Using the unnamed code and r2SCAN, the band gap of 8 crystals of space group P31c is calculated one candidate at a time until a value of 0.77 eV within 0.10 eV is found.

The volume per atom of each candidate is known from earlier calculations and is listed below.

| candidate | volume per atom (Å³) |
|---|---|
| Sn3N4 | 16.90 |
| Si3As4 | 23.28 |
| Ge3N4 | 12.40 |
| Si3N4 | 10.45 |
| Ge3Sb4 | 31.55 |
| Ge3As4 | 25.06 |
| AlGa2In3As3P3 | 24.24 |
| Ge3P4 | 22.05 |

Earlier results for crystals of space group P31c show that those with a larger volume per atom mostly have a smaller band gap. For crystals of space group P31c, this is used to guide the choice.

The band gap of Si3As4, taken first, comes out as 0.62 eV.

With the result too low, Sn3N4 is calculated next, as its volume per atom of 16.90 Å³ is smaller. The value obtained is 0.70 eV.

This is the crystal that was looked for. The search is concluded after two runs.